## Adjusting the volume per atom of Sn2SeS3 (Pmc2_1) by varying the strain along [010] under uniaxial stress

In this example we ask at which strain along [010] under uniaxial stress the volume per atom of Sn2SeS3 (Pmc2_1) reaches 23.18 Å³, within 0.02 Å³. We answer the question with calculations using SevenNet-0+D3(BJ) in SevenNet. In the present case, a calculation can be run at -2, -1, 0, +1 and +2 % only.

To begin with, we try -2 %, and the result is 23.00 Å³. The current value is too low. From physics we expect the following: stretching a crystal usually gives it more volume. Following this, we continue with 0 % and obtain 23.17 Å³. This is within the tolerance of the target, so the search ends here after two runs.